Zn2CdS3 (I-4m2): strain normal to the plane against biaxial strain in the (001) plane

For Zn2CdS3 (I-4m2), the strain normal to the plane should be -1.3 %, within 0.3 %. Which biaxial strain in the (001) plane gives this? PBE+D3(BJ) calculations in CP2K are used to find out. Runs are possible only at -2, -1, +1 and +2 %.

At +2 %, the first run gives -2.6 %. At this point the value is too low. The next setting follows from a known fact: a crystal that is stretched in a plane usually gets thinner across it. So we take +1 %. This gives -1.3 %. This is within the tolerance. The search ends.